Matching a prescribed band gap within a set of crystals that contain indium

This section seeks, among 8 crystals that contain indium, one whose band gap is 0.78 eV within 0.10 eV. Each candidate is calculated in turn with r2SCAN in the unnamed code. Earlier calculations give the volume per atom of each candidate, as listed below.

```
candidate      structure  volume per atom (Å³)
NbIn2SbO8             Cm                  14.2
In2SbN              P3m1                  23.2
Ga2In4As3N3         P3m1                  19.8
Sc2InN3           P4/mmm                  11.8
AlGaIn2As4         P-4m2                  25.5
InBi         zinc blende                  38.6
Al2Ga3InN6          P31m                  11.6
Ga3In2P5           I-4m2                  22.4
```

Among crystals that contain indium, a larger volume per atom has mostly gone with a smaller band gap in earlier results, and the choice of candidates follows this.

1. A first calculation for InBi yields 0.00 eV.
2. Too low a result points to a smaller volume per atom, and AlGaIn2As4, at 25.5 Å³, is calculated next, yielding 0.73 eV.

The tolerance is satisfied, which identifies this crystal as the one the search was looking for.